Target: a lattice parameter a of 8.4179 Å, within 0.0300 Å, for one of 12 crystals of space group Fm-3m that contain oxygen. Calculations are done one at a time with SevenNet-0+D3(BJ) in SevenNet 0.13.0.

Known mean atomic masses of the candidates:

| candidate | mean atomic mass (u) |
|---|---|
| Sr2HfTiO6 | 49.8 |
| Ba2TaBiO6 | 76.1 |
| Sr2TaInO6 | 56.7 |
| NaScTi2O6 | 26.0 |
| Ba2ZrHfO6 | 64.0 |
| NaTi2BiO6 | 42.4 |
| Sr2ZrPbO6 | 57.0 |
| SrCaTi2O6 | 31.9 |
| TiSnPb2O6 | 67.7 |
| Ba2TaAlO6 | 57.9 |
| Sr2ZrHfO6 | 54.1 |
| NaLaTi2O6 | 35.4 |

Guide for the choice: in earlier results for crystals of space group Fm-3m that contain oxygen, mean atomic mass and lattice parameter a mostly rise together. The first calculation, for Ba2TaBiO6, gives 8.6425 Å. To bring the value down, Ba2ZrHfO6 is chosen (mean atomic mass 64.0 u, lower). Result: 8.4108 Å. That matches. Search done after two runs.